Protocol: the number of layers needed for a target electron affinity of SiH (P-3m1)

I want to find the number of layers at which SiH (P-3m1) has an electron affinity of 3.00 eV, within 0.01 eV. For this, I run r2SCAN+D3(BJ) calculations in VASP. The set of settings I can compute is fixed to 1, 2, 3 and 5 layers, and no other setting can be checked.

Run 1 is at 3 layers. It gives 2.95 eV. The value is too low, but I do not yet know the direction. At 1 layer, I obtain 2.83 eV. That was the wrong direction. Next I take 5 layers, on the other side, with a result of 3.00 eV. This is close enough to 3.00 eV, so no further run is needed.

I list the complete sequence of runs below, in the order in which I performed them.

```
layers,electron affinity (eV)
3,2.95
1,2.83
5,3.00
```